### Setting the density of Ga5Sb2AsP2 (Cm) through the strain along [001] under uniaxial stress

The task is set for Ga5Sb2AsP2 (Cm). At which strain along [001] under uniaxial stress does its density come to 5.15 g/cm³, within 0.01 g/cm³? Calculations with PBEsol in VASP are used to answer this. Runs are possible only at -4.5, -3, -1.5 and 0 %.

The search is started at 0 %. The result is 5.11 g/cm³.

-1.5 % is chosen next. The reason is that the current value is too low and stretching a crystal usually lowers its density. The run at -1.5 % gives 5.16 g/cm³.

This lies within the tolerance of the target. The search is finished after two runs.